Density of crystals that contain lithium: search for a target value

To identify a crystal with a density of 1.652 g/cm³ (tolerance 0.300 g/cm³) among 14 crystals that contain lithium, candidates were calculated sequentially with LDA in the unnamed code. Known values of the mean atomic mass for all candidates are given in the following table.

| candidate | mean atomic mass (u) |
|---|---|
| Li2S (antifluorite) | 15 |
| NaLiCl2 (R-3m) | 25 |
| LiNO3 (R-3c) | 14 |
| LiRh (WC type) | 55 |
| LiF (CsCl type) | 13 |
| Li2O (antifluorite) | 10 |
| LiFeP (P4/nmm) | 31 |
| LiNbO3 (R3c) | 30 |
| LiHg (CsCl type) | 104 |
| LiH (rock salt) | 4 |
| LiGa (Fd-3m) | 38 |
| LiF (rock salt) | 13 |
| Li2Pd (P6/mmm) | 40 |
| Li2Pt (P6/mmm) | 70 |

Among crystals that contain lithium, a higher mean atomic mass has mostly been found together with a higher density in earlier results. This trend is used to select candidates.

1. NaLiCl2 is calculated first and gives 2.353 g/cm³.
2. Since the value is above the target, Li2S is chosen next for its lower mean atomic mass of 15 u. It yields 1.769 g/cm³.

This is the required crystal. The search is complete after two runs.